# What strain along [1-100] under uniaxial stress gives Zr3Cu4Ge2 (P-62m) the wanted mean nearest-neighbour distance

Question: at which strain along [1-100] under uniaxial stress does the mean nearest-neighbour distance of Zr3Cu4Ge2 (P-62m) reach 2.5231 Å, within 0.0004 Å? I answer it with PBEsol calculations in VASP. Runs are possible at -1, 0, +1 and +2 % only, so I have to work with those points.

At -1 % the first run gives 2.5118 Å. The value so far is too low. Since stretching a crystal usually moves its atoms apart, I moved to 0 %, which gives 2.5233 Å. The result matches the target of 2.5231 Å closely enough, so I end the search.